Search for a target effective electron mass among crystals of space group Pm

This section searches 8 crystals of space group Pm for an effective electron mass of 1.136 mₑ, with a tolerance of 0.030 mₑ. The effective electron mass of each candidate is computed in turn with SIESTA 5.4.2 at the vdW-DF-C09 level. Structural relaxation had been carried out beforehand with PBEsol. Values of the band gap from earlier calculations are available for the candidates and are summarised below.

```
candidate    band gap (eV)
Ga5In3N8               0.8
ZrHfTiGeO8             1.8
Si5GeN8                4.0
Ga3AlN4                2.5
Cs3RbBa4I12            4.0
Ga5In3P8               1.1
ZrSi5N8                2.6
TaNbSb2O10             0.6
```

For crystals of space group Pm, earlier results indicate that the effective electron mass is mostly larger when the band gap is larger. This rule guided the next choice. TaNbSb2O10 is calculated first. Its effective electron mass is 0.439 mₑ. Too low a value calls for a larger band gap. The next candidate, ZrSi5N8 with 2.6 eV, gives 1.155 mₑ. This is the crystal being searched for, and the search ends after two runs.